Which strain along [0001] under uniaxial stress gives the wanted density for TaN (WC type)

The density of TaN (WC type) should come to 14.657 g/cm³, within 0.020 g/cm³. I searched for the strain along [0001] under uniaxial stress that does this, using r2SCAN in the unnamed plane-wave code. Keep in mind that the settings are limited to 0, +1.2, +2.4 and +3.6 %.

First I tried 0 %. The result was 15.033 g/cm³.
We are too high at this point. It is known that stretching a crystal usually lowers its density. That points to +2.4 %, which gives 14.792 g/cm³.
A linear estimate from the last two runs puts the target near +3.7 %. I used +3.6 %, the closest setting available. The result was 14.671 g/cm³.
This lies within the tolerance of the target. The search took three runs.